Which of 13 crystals that contain antimony has a maximum zone-centre phonon frequency without LO shift of 693.5 cm⁻¹, to within 30.0 cm⁻¹? Calculations with PET-MAD-S 1.6 in UPET 0.3.1, one candidate at a time, answer this. From previous calculations, the volume per atom of each candidate is as follows.

```
candidate	volume per atom (Å³)
Sn2Sb2Te5 (Cm)	34.0
Al4Sb2PN (R3m)	21.8
Al2GaInSb4 (R3m)	30.7
Ta2NbSbO10 (Amm2)	17.0
Al3In2SbAs4 (R3m)	26.3
Cd3SbAs (Cmme)	27.9
Mg3Sb2 (P-3m1)	26.1
AuB3Sb3 (Pm)	22.1
LiSbTe2 (R-3m)	28.3
In4BiSbP2 (Cm)	30.8
Ga2In2SbAs3 (R3m)	27.1
Ca2Y2Sb2C (P-6m2)	29.2
Ga2Sb3AsP4 (R3m)	28.6
```

In earlier work on crystals that contain antimony, the maximum zone-centre phonon frequency without LO shift has generally been lower where the volume per atom is larger, so we pick candidates with that in mind.

The search begins with Al2GaInSb4, giving 319.3 cm⁻¹. The result is too low. Choosing a smaller volume per atom, we take Mg3Sb2, whose volume per atom is 26.1 Å³, and get 249.9 cm⁻¹. With Mg3Sb2, the result moves further from the target rather than closer, so the volume per atom alone cannot guide the search. We keep going. Since the value is too low, a crystal with a smaller volume per atom comes next. That is Al4Sb2PN, at 21.8 Å³, and it yields 712.4 cm⁻¹. That matches the target of 693.5 cm⁻¹, and the search stops after three runs.